The question is which of 15 crystals of space group I-42m that contain selenium has a lattice parameter a of 8.26 Å, within 0.05 Å. It is answered by calculating the lattice parameter a of the candidates one by one, with SevenNet-0 in SevenNet.

The mean atomic mass of each candidate is already known and is listed in the following table.

```
candidate   mean atomic mass (u)
Zr3HfSe8                    90.3
TiZnCu2Se4                  69.5
Zn2InAgSe4                  83.7
ZrAl2PbSe6                  82.6
ZrZnCu2Se4                  74.9
CdCu2SnSe4                  84.3
ZnCu2PbSe4                  89.4
Cu2ZnSnSe4                  78.4
CaZrAl2Se6                  65.9
Ag2HgGeSe4                 100.6
Cu2HgSnSe4                  95.3
GaInTl2Se4                 113.6
Ga2NiSe4                    73.4
MnGa2Se4                    72.9
ZrHf2TiSe8                  94.0
```

The choice of candidates can be guided by earlier results for crystals of space group I-42m that contain selenium. In those, the lattice parameter a was mostly larger when the mean atomic mass was higher.

To begin with, the lattice parameter a of ZrZnCu2Se4 is calculated. It is 5.78 Å.

The value is too low. The next candidate is therefore GaInTl2Se4, whose mean atomic mass of 113.6 u is higher, and 8.26 Å is found for it.

This result lies within the tolerance, and the search among the crystals is stopped here after two runs.